Among 11 sheets that contain sulfur, we look for one with an electron affinity of 3.91 eV, to within 0.05 eV. Each candidate is calculated in turn, with PBE in VASP. The geometries come from an earlier relaxation with PBEsol. From earlier calculations we already know the band gap of each candidate:

| candidate | band gap (eV) |
|---|---|
| W2MoS6 | 1.859 |
| Zr2SeS3 | 0.720 |
| GaS | 2.584 |
| SnS2 | 1.611 |
| BiSbTeSeS | 1.033 |
| Zr3Se4S2 | 0.575 |
| BiSbTeS2 | 1.194 |
| HfS2 | 1.195 |
| Zr4TeSeS6 | 0.304 |
| MnGeP2S6 | 0.866 |
| Hf4Se3S5 | 0.690 |

Earlier results give a guide for sheets that contain sulfur: when the band gap is larger, the electron affinity is mostly smaller.

Starting with Hf4Se3S5, we get 5.14 eV. Since the result is above the target, we pick W2MoS6, with a larger band gap of 1.859 eV. Result: 3.88 eV. That matches 3.91 eV within the tolerance, so this crystal is our answer.